The aim was a lattice parameter a of 6.0761 Å for ZnTe (zinc blende), within 0.0008 Å, by adjusting the share of Te replaced by Cl. All runs were r2SCAN+rVV10 calculations in the unnamed plane-wave code. The calculations can only be run at 0, 3.7, 6.25 and 12.5 %.

A first calculation at 12.5 % came out at 6.0652 Å.

The first run used a setting at one end of the range, and its result was too low. That leaves only the settings on one side, so I tried 3.7 % next, which gave 6.0808 Å.

Going by a straight line through the two most recent runs, the target should lie near 6.4 %. I used the nearest available setting, 6.25 %, which gave 6.0759 Å.

That falls within the tolerance, so no further runs were needed.